Which of 12 crystals of space group C2/m has a mean nearest-neighbour distance of 2.29 Å, within 0.03 Å? The mean nearest-neighbour distance is calculated for one candidate at a time with PET-OMat-S in UPET 0.3.1. The following table gives the mean atomic mass, already known, for each candidate.

```
candidate,mean atomic mass (u)
MnFeB8,19.7
Cd6Se5S,91.8
Zr5CN4,52.4
Zr2HfCo6Si6,58.9
Nb6C5,56.1
NaPS3,30.0
Co4Ir,85.6
AlGaNi4Re2,88.0
ZrTaNb4N6,60.7
IrSe2,116.7
Co2Ni3Si10,38.3
Au4Pd,178.9
```

In earlier results on crystals of space group C2/m, the mean nearest-neighbour distance was mostly larger for those with a higher mean atomic mass. This trend guides the choice.

1. For IrSe2, the first candidate, the calculated mean nearest-neighbour distance is 2.48 Å.
2. The last result is above the target, so AlGaNi4Re2 follows, whose mean atomic mass of 88.0 u is lower. It yields 2.56 Å.
3. Contrary to what its mean atomic mass suggests, the value for AlGaNi4Re2 moved away from the target. Factors other than the mean atomic mass matter, and the search goes on. To bring the value down, the next choice has a lower mean atomic mass: Zr5CN4, with 52.4 u, giving 2.29 Å.

The result meets the target, so this crystal ends the search.